# Search for a given surface energy among films with (110) faces

This entry seeks, among 12 films with (110) faces, one with a surface energy of 0.78 J/m², within 0.02 J/m². The surface energy is calculated for one candidate at a time with Stillinger-Weber in LAMMPS.

Below, the mean nearest-neighbour distance of each candidate is given as found in earlier calculations.

\begin{tabular}{lrrr}
\hline
candidate & crystal structure & film & mean nearest-neighbour distance (Å) \\
\hline
HgTe(110) & zinc blende & 13.8 Å & 2.7972 \\
Zn2CdS3(110) & Cmc2\_1 & 11.7 Å & 2.3767 \\
HgZnTe2(110) & I-42d & 6.7 Å & 2.6839 \\
CdTe(110) & zinc blende & 14.0 Å & 2.8173 \\
CdS(110) & zinc blende & 16.7 Å & 2.5266 \\
ZnTe(110) & zinc blende & 17.1 Å & 2.6418 \\
ZnSe(110) & zinc blende & 10.0 Å & 2.4546 \\
Cd3SeS2(110) & Cmc2\_1 & 6.3 Å & 2.5440 \\
HgS(110) & zinc blende & 10.4 Å & 2.5365 \\
CdSe(110) & zinc blende & 10.8 Å & 2.6194 \\
CdZnS2(110) & I-42d & 7.9 Å & 2.3957 \\
HgSe(110) & zinc blende & 10.9 Å & 2.6342 \\
\hline
\end{tabular}

In earlier results for films with (110) faces, crystals whose mean nearest-neighbour distance is larger mostly had a lower surface energy. The search follows this rule within the family.

The search opens with CdS(110), whose surface energy comes out as 0.92 J/m². Since the result exceeds the target, CdSe(110) follows, its mean nearest-neighbour distance being larger at 2.6194 Å. The result is 0.78 J/m². That value meets the target of 0.78 J/m², so this crystal is the one looked for.